This part of the data set looks for a crystal among 16 crystals that contain antimony whose estimated Vickers hardness is 4.1 GPa, to within 0.1 GPa. Candidates are calculated one after the other with MACE-MPA-0 in MACE.

Values of the bulk modulus for all candidates, taken from earlier calculations, appear in the following table.

| candidate | structure | bulk modulus (GPa) |
|---|---|---|
| Al4SbP3 | Amm2 | 84.0 |
| In2SbAs | P-4m2 | 45.4 |
| Ga4InSbP4 | R3m | 66.3 |
| Ga3In5Sb4P4 | Pm | 53.5 |
| In4B2Sb3As3 | C2 | 52.9 |
| Ga5Sb4As | Imm2 | 49.1 |
| Ga5SbP4 | I-4 | 74.5 |
| AlGaInSbAs2 | C2 | 55.0 |
| In6SbAs5 | P3m1 | 48.8 |
| Ga4SbAsP2 | Cm | 63.0 |
| AlGa2In3Sb6 | Cm | 45.1 |
| In3SbP2 | I-4m2 | 55.9 |
| Al2GaB3Sb6 | P3m1 | 66.5 |
| AlGa4Sb5 | I-4 | 50.1 |
| Al2SbAs | P3m1 | 61.1 |
| Ga3In2Sb5 | R3m | 45.2 |

Since earlier results for crystals that contain antimony show that those with a higher bulk modulus mostly also have a higher estimated Vickers hardness, the bulk modulus served as a guide in choosing the next candidate.

1. A first calculation, for Ga5SbP4, returns 6.4 GPa.
2. That result is too high, so the next candidate is a crystal with a lower bulk modulus: AlGa4Sb5, whose bulk modulus is 50.1 GPa. It gives 3.9 GPa.
3. According to a linear estimate based on the last two results, a bulk modulus of about 52.1 GPa should meet the target. Of the remaining candidates, In4B2Sb3As3 lies closest at 52.9 GPa, and the calculation returns 2.9 GPa.
4. Contrary to the rule of thumb, In4B2Sb3As3 took the value further from the target. The bulk modulus evidently does not decide the outcome by itself, and the search goes on. To bring the value up, the search turns to Ga4InSbP4, which has a higher bulk modulus of 66.3 GPa. Its result is 5.0 GPa.
5. A linear estimate from the last two results suggests a bulk modulus of about 60.6 GPa. Among the crystals not yet calculated, Al2SbAs is the closest, at 61.1 GPa, and its result is 4.2 GPa.

With this the search ended, since this crystal meets the target of 4.1 GPa, after five runs in total.